For Al4N3F3 (C2), the thickness of a film with (100) faces is varied until the band gap equals 3.536 eV within 0.050 eV. Each run uses PBE0@PBE in GPAW. All calculations start from structures relaxed earlier with PBEsol. Only the settings 4.1, 8.1, 12.2 and 16.2 Å are accessible to the calculations.

The search starts at 12.2 Å, which gives 3.651 eV. Too high. A second run at 16.2 Å is needed to see which way the value moves. It gives 3.717 eV. That step went the wrong way. The next run, at 4.1 Å, lies on the other side and gives 2.408 eV. Between 4.1 Å and 12.2 Å the value crosses the target. At 8.1 Å the result is 3.529 eV. The value is within the tolerance. The search ends.